Which of 11 crystals of three elements comes to an elastic constant C11 of 533 GPa, give or take 20 GPa? To find out, PET-OMAD-S calculations in UPET are run for one candidate at a time.

The table below lists the mean nearest-neighbour distance for each candidate, taken from earlier calculations.

```
candidate              mean nearest-neighbour distance (Å)
HfTaN (P31m)                                        2.1762
YPd2Pb (Heusler)                                    2.9358
InAgAu (half-Heusler)                               2.7632
NaInO2 (R-3m)                                       2.2671
NbMoB4 (P6/mmm)                                     1.9817
Ga3In5N8 (P-4)                                      2.0215
AlBP2 (R3m)                                         2.0742
AlCu2Ag (R3m)                                       2.5270
W3MoN4 (P-6m2)                                      2.1742
AlWMo2 (P4_2/mmc)                                   2.5294
Zn3HgTe4 (P3m1)                                     2.6547
```

Within crystals of three elements, previous results suggest that a larger mean nearest-neighbour distance usually comes with a lower elastic constant C11, so the mean nearest-neighbour distance serves as a guide.

1. First to be calculated is Zn3HgTe4, which comes out at 70 GPa.
2. The value is too low, which points to a smaller mean nearest-neighbour distance. The next choice, NbMoB4 at 1.9817 Å, yields 530 GPa.

The value is close enough to the target of 533 GPa, so the search ends with this crystal.